Calculations with PBEsol in Quantum ESPRESSO 7.5 are used to find the biaxial strain in the (11-20) plane at which GaN (wurtzite) has an electronic permittivity of 6.005, within 0.010. Runs are possible only at the following settings: -1.6, -0.8, 0, +0.8 and +1.6 %.

A value of 5.790 results from the initial run at -0.8 %.

The value falls short of the target. Since the direction is not known from a single run, a second run is made at 0 %, giving 5.852.

A straight-line estimate through the last two points gives about +1.97 %. The nearest available setting is +1.6 %, and it yields 6.010.

The tolerance is met, and the search is concluded after three runs.